The target is a minimum direct gap of 1.467 eV for Ge2SeS (single layer), with a tolerance of 0.007 eV. The setting varied is biaxial strain in its plane, and each point is calculated with PBE+SOC in GPAW 26.7.0. The crystal structures had been relaxed with PBE before these calculations. No settings other than -1, 0, +1 and +2 % can be run.

We start at +1 % and obtain 1.520 eV. This is too high, and one run does not show which way to go. A second run at 0 % gives 1.467 eV. With the result this close to 1.467 eV, within the tolerance, no further runs are needed. The search took two runs.